Searching among films with (100) faces that contain germanium for a crystal with a chosen maximum atomic spin moment

Target for this search: a maximum atomic spin moment of 0.981 μB, within 0.100 μB, among 14 films with (100) faces that contain germanium. Candidates are calculated in turn with PBEsol in GPAW.

Earlier calculations already provide density of states near the Fermi level for all candidates, summarised in this table.

| candidate | crystal structure | film | DOS within 0.2 eV of the Fermi level (states/eV per atom) |
|---|---|---|---|
| MgMn2InGe2(100) | – | 8 Å, In at the surface | 0.63 |
| MnCrAl2Ge2(100) | – | 8 Å, Cr at the surface | 0.55 |
| SrFePdGe2(100) | I-4m2 | 8.5 Å | 0.64 |
| MgMn2GaGe2(100) | – | 8 Å, Ga at the surface | 0.58 |
| MgMn2ZnGe2(100) | – | 8 Å, Zn at the surface | 0.55 |
| MnAlGe(100) | P4/nmm | 9.6 Å | 0.56 |
| MnCoGe2(100) | C2/m | 5.5 Å | 0.61 |
| BaCo2Ge2(100) | I4/mmm | 4.0 Å | 0.70 |
| CeCu2Ge2(100) | I4/mmm | 8.2 Å | 1.83 |
| LuTi2Ge2Sb(100) | – | 7 Å, Lu at the surface | 0.84 |
| MnAl2FeGe2(100) | – | 8 Å, Fe at the surface | 0.61 |
| CeNi2Ge2(100) | I4/mmm | 8.2 Å | 1.62 |
| TiVSiGe(100) | – | 7 Å, V at the surface | 0.77 |
| MnFeGe4(100) | I422 | 11.7 Å | 0.66 |

For films with (100) faces that contain germanium, earlier results indicate that maximum atomic spin moment mostly falls where density of states near the Fermi level is higher. The search uses this to pick candidates.

Starting with MgMn2GaGe2(100), the calculation gives 2.929 μB. Too high. Next is CeNi2Ge2(100), whose density of states near the Fermi level of 1.62 states/eV per atom is higher, with a result of 0.665 μB. The value lies below the target. A candidate with a lower density of states near the Fermi level is needed. LuTi2Ge2Sb(100), at 0.84 states/eV per atom, gives 0.329 μB. Against the rule of thumb, LuTi2Ge2Sb(100) lands further from the target, which shows that density of states near the Fermi level alone does not decide. The search continues. Since the result is too low, MnCoGe2(100) is chosen next for its lower density of states near the Fermi level of 0.61 states/eV per atom, and it gives 3.157 μB. From the last two results, a straight line points to a density of states near the Fermi level of about 0.79 states/eV per atom. Closest to that is TiVSiGe(100), with 0.77 states/eV per atom, which gives 1.029 μB. That matches 0.981 μB closely enough, so the search stops after five runs.